# Finding the biaxial strain in the (110) plane that gives Li2S (antifluorite) a chosen maximum zone-centre phonon frequency without LO shift

We look for the biaxial strain in the (110) plane at which the maximum zone-centre phonon frequency without LO shift of Li2S (antifluorite) reaches 372.1 cm⁻¹, within 0.4 cm⁻¹, using PBE in VASP. We can run at 0, +1.2, +2.4 and +3.6 % only.

A first run at 0 % returns 374.1 cm⁻¹. Because the first run already sat at one end of the range and came out too high, the search can only move to one side. With +1.2 %, the result is 372.0 cm⁻¹. Since this falls within the tolerance, no further run is needed. An interpolation between runs gives about +1.14 % for exactly 372.1 cm⁻¹.